**On the share of In replaced by Al needed for a given lattice parameter a in YIn3N4 (R-3m)**

At which share of In replaced by Al does the lattice parameter a of YIn3N4 (R-3m) reach 3.2632 Å, within 0.0200 Å? Calculations with PBEsol in VASP 6.6.1 answer this. Runs could be performed at 0, 33.3, 50, 83.3 and 100 % and at no other settings.

To begin with, a run at 0 % gives 3.3516 Å. With the first run placed at the extreme end of the range and its result too high, the search could only move in one direction. 50 % was therefore tried next, giving 3.1951 Å.

The last two runs, joined by a straight line, point to about 28 %. The closest available setting, 33.3 %, gives 3.2518 Å. The result falls within the tolerance, which concluded the search.